# Looking for the right Young's modulus among crystals of space group Pm-3m that contain sulfur

Here we search for a Young's modulus of 69.51 GPa, within 3.00 GPa, among 14 crystals of space group Pm-3m that contain sulfur. Candidates are calculated one at a time with PBEsol in VASP 6.6.1.

The following table shows the mean nearest-neighbour distance for all candidates, known from earlier calculations.

```
candidate,mean nearest-neighbour distance (Å)
LaLu3S4,2.731
BaCa3S4,2.933
Sr3CaS4,2.951
Ca4SO3,2.530
Ca4Te3S,3.081
LaPb3S4,2.954
Pb4SeS3,2.981
Ca4TeS3,2.917
Pb4Se3S,3.030
Sr4Se3S,3.075
Pt4SeS3,2.520
Cd4S3O,2.631
Mg3ZnS4,2.570
Mg4TeS3,2.700
```

For crystals of space group Pm-3m that contain sulfur, a larger mean nearest-neighbour distance mostly goes with a lower Young's modulus, according to earlier results. This helps us decide which candidate to try.

First we calculate LaLu3S4 and obtain 112.51 GPa. That is too high, so the next candidate should have a larger mean nearest-neighbour distance: Sr4Se3S, with 3.075 Å. It gives 75.16 GPa. We need a lower result, which points to a larger mean nearest-neighbour distance. Ca4Te3S, with 3.081 Å, gives 68.77 GPa. Ca4Te3S meets the target with 68.77 GPa, after three runs.